Out of 10 films with (110) faces, we want the one with a surface energy of 0.5 J/m², within 0.1 J/m². Candidates are calculated in turn with LDA, using SIESTA.

For each candidate, the mean nearest-neighbour distance is already known from earlier calculations, as listed here.

```
candidate     crystal structure    film  mean nearest-neighbour distance (Å)
Sn(110)                     fcc   8.5 Å                                3.141
MgGeAs2(110)              I-42d   4.2 Å                                2.400
ScInN2(110)              P4/mmm   6.9 Å                                2.213
CoNi(110)                P4/mmm  10.3 Å                                2.362
Pd(110)                     fcc   6.9 Å                                2.631
NbC(110)            zinc blende   5.1 Å                                2.025
ZrTiSi2(110)             Pmn2_1   9.7 Å                                2.492
InSb(110)           zinc blende   9.1 Å                                2.800
Al2PtRh(110)             P4/mmm   8.8 Å                                2.513
MgAu(110)             CsCl type  11.5 Å                                2.765
```

In earlier results for films with (110) faces, the surface energy was mostly lower where the mean nearest-neighbour distance was larger. This tells us which candidate to try next. First up is Pd(110), which gives 2.3 J/m². That is too high, so the next pick has a larger mean nearest-neighbour distance: Sn(110), at 3.141 Å. It gives 0.5 J/m². The search stops with this crystal, since it is the one we were looking for.